Finding the pressure that gives Li2CN2 (I4/mmm) a chosen minimum direct gap

Our goal: tune the pressure until the minimum direct gap of Li2CN2 (I4/mmm) comes to 3.959 eV, to within 0.009 eV. Each run is a PW91 calculation done in VASP. The settings we can run are 0, 3, 6 and 9 GPa, and those are the only ones available to us.

A first run at 0 GPa gives 3.780 eV. Since the first run sat at one end of the range and its value was already too low, there is only one direction left to go. So we move to 3 GPa, which gives 3.846 eV. From the last two runs, a linear estimate says about 8.1 GPa. We go to 9 GPa, as close as we can get, and the result is 3.965 eV. This result is close enough to the target of 3.959 eV, which ends the search.